The question is at which biaxial strain in the (001) plane the in-plane stress of Ba2MnFeO6 (P4/mmm) reaches −2.138 GPa, within 0.400 GPa. Calculations with PBEsol in Quantum ESPRESSO answer it. Calculations are available only at -1.6, -0.8, +0.8 and +1.6 %, so the answer must be chosen from these settings.

The first run, at +0.8 %, gives 2.136 GPa. It is known that more stretching needs more tensile stress. The present value is too high, so the search moves to −1.6 % and obtains −4.515 GPa. A linear estimate places the target at about −0.74 %. At −0.8 %, the nearest available setting, the result is −2.277 GPa. The result is within the tolerance, which ends the search after three runs.

The table that follows gives each run in turn, from first to last.

```
strain (%)  in-plane stress (GPa)
0.8                         2.136
−1.6                       −4.515
−0.8                       −2.277
```